# Reaching a set volume per atom in MoB (Cmcm) by adjusting the biaxial strain in the (010) plane

Which biaxial strain in the (010) plane brings the volume per atom of MoB (Cmcm) to 10.167 Å³, give or take 0.009 Å³? The answer comes from LDA calculations in VASP. Results are available for -0.5, 0, +0.5 and +1 %, and nowhere in between.

The first run, at 0 %, gives 10.042 Å³. It is known that stretching a crystal usually gives it more volume. With the current value too low, the next setting is +1 %, and it gives 10.164 Å³. Since this lies within the tolerance of the target, no further runs are needed.